This search asks at which biaxial strain in the (0001) plane AuBSe2 (P3m1) reaches a volume per atom of 17.583 Å³, within 0.070 Å³. The unnamed code with PBE+D3(BJ) supplies the values. The available runs use -4.5, -3, -1.5 and 0 %, and nothing lies in between.

Starting at 0 %, we find 19.018 Å³. So far the value is too high. We know that stretching a crystal usually gives it more volume. This points to -1.5 % as the next setting, and it yields 18.533 Å³.

A straight line through the last two runs reaches the target at about -4.4 %. The nearest available setting is -4.5 %, and it gives 17.548 Å³. With this value inside the tolerance, no further run is needed.

The following table collects all the runs from this section in the order of calculation.

| strain (%) | volume per atom (Å³) |
|---|---|
| 0 | 19.018 |
| -1.5 | 18.533 |
| -4.5 | 17.548 |